Finding the biaxial strain in the (0001) plane that gives HfMoCN (P3m1) a chosen volume per atom

For HfMoCN (P3m1), the volume per atom depends on the biaxial strain in the (0001) plane. The search seeks a volume per atom of 11.405 Å³, within 0.030 Å³. The calculations use UPET with PET-OMat-S. The possible settings are -1.5, 0, +1.5 and +3 %. Values between them were not calculated.

The first run, at -1.5 %, gives 10.742 Å³. The result so far was too low. Since stretching a crystal usually gives it more volume, the next run used 0 %. It gave 10.970 Å³. By a linear estimate, the target lies at about +2.9 %. The run is made at +3 %, the nearest possible setting. It yields 11.386 Å³. This is within the tolerance, and the search ended.

A full list of the runs follows. The table keeps the order in which they were made.

```
strain (%)  volume per atom (Å³)
-1.5                      10.742
0                         10.970
3                         11.386
```